# Selection from crystals of space group Amm2 that contain sulfur by band gap

Among 12 crystals of space group Amm2 that contain sulfur, the aim is a band gap of 3.023 eV (tolerance 0.100 eV). Candidates are calculated one by one using r2SCAN in VASP.

Each candidate's mean atomic mass, known in advance, is given in the table.

| candidate | mean atomic mass (u) |
|---|---|
| CsK5S6 | 43.4 |
| WMoS3O | 65.3 |
| Cd2Pb2TeSeS2 | 113.7 |
| PbSnS2 | 97.5 |
| MgZn2CdS4 | 49.5 |
| MgCd3S4 | 61.2 |
| Zn3CdSeS3 | 60.5 |
| Na4Mg2SeS3 | 31.6 |
| Li5PS4Cl2 | 22.1 |
| Zr3HfS8 | 59.1 |
| Nb3Ag2TeS6 | 67.9 |
| K5PS4Cl2 | 35.5 |

Guided by earlier results for crystals of space group Amm2 that contain sulfur, in which the band gap is mostly smaller where the mean atomic mass is higher, the search proceeds accordingly.

First, Nb3Ag2TeS6 is calculated, yielding 0.000 eV. Since the value lies below the target, we choose Na4Mg2SeS3, a crystal with a lower mean atomic mass (31.6 u). It returns 3.028 eV. This crystal meets the target of 3.023 eV within the tolerance, so the search stops here.